At which pressure does ReMo3S8 (Imm2) have a lattice parameter c of 5.3983 Å, within 0.0030 Å? To be answered by PBE+D3(BJ) calculations in VASP. Runs are available only at 0, 1, 2 and 3 GPa.

Run 1, at 0 GPa: 5.4524 Å. Value so far is too high. Since pressure usually shortens the lattice parameters, the next setting is 1 GPa, which gives 5.4328 Å. From a linear fit to the last two runs, target near 2.8 GPa. Closest setting 3 GPa gives 5.3966 Å. The result is close enough to 5.3983 Å. Search ends.